The question is which of 12 crystals that contain scandium has a density of 5.743 g/cm³, to within 0.100 g/cm³. We answer it with MACE-MPA-0 calculations in MACE 0.3.16, one candidate at a time. For every candidate, the mean atomic mass is already known and appears in the following table.

```
candidate          mean atomic mass (u)
Sc5InN6 (P-6m2)                    35.3
ScIn5N6 (Pmm2)                     58.6
Sc2SnPbO6 (R32)                    51.2
Mg2Sc2AlGaO8 (Pm)                  25.9
ScAlGa2N4 (Cmmm)                   33.4
ScBiO3 (P3m1)                      60.4
ScBiO3 (Pmm2)                      60.4
ScAlO3 (Imma)                      24.0
ScPdRu (Imma)                      84.1
LaScO3 (C2/c)                      46.4
ScMn2BiO6 (R3)                     46.0
Y2Sc3N5 (I4/mmm)                   38.3
```

Among crystals that contain scandium, a higher mean atomic mass mostly goes with a higher density in earlier results. We use this trend to choose the next candidate.

1. For ScBiO3 (Pmm2), the first candidate, we obtain a density of 6.405 g/cm³.
2. Being above the target, this points to a crystal with a lower mean atomic mass, and LaScO3, at 46.4 u, yields 5.677 g/cm³.

The result identifies this crystal as the one sought.